This search asks which biaxial strain in the (001) plane gives ZrTi2Pb3O9 (Pm) a band gap of 2.034 eV, to within 0.004 eV. Each step is a PBEsol calculation in GPAW. Each candidate setting must come from this list: 0, +1.2, +2.4 and +3.6 %.

We start at 0 % and obtain 1.996 eV.

No setting lies past the first one, and that first run gives a value that is too low. The search therefore turns to the remaining side and tries +2.4 %, which produces 2.060 eV.

Drawing a straight line through the two latest points puts the target near +1.4 %. At +1.2 %, the nearest setting we can use, the value is 2.033 eV.

That is within the tolerance, so the search stops here.